At what strain along [010] under uniaxial stress does the volume per atom of Ca3GeS (Imma) come to 27.28 Å³, within 0.04 Å³? To find out, we ran PBEsol calculations in the unnamed code at several settings. Only the settings -4.5, -3, -1.5 and 0 % are available for runs, so the search is limited to these.

A first run at 0 % comes out at 27.54 Å³. Our current value is too high. Physics points the way here: stretching a crystal usually gives it more volume. Following that, we moved to -3 % and obtained 27.05 Å³. Fitting a straight line through the two most recent results gives about -1.6 %, and the nearest setting, -1.5 %, yields 27.29 Å³. That is close enough to the target of 27.28 Å³, and no further runs are needed.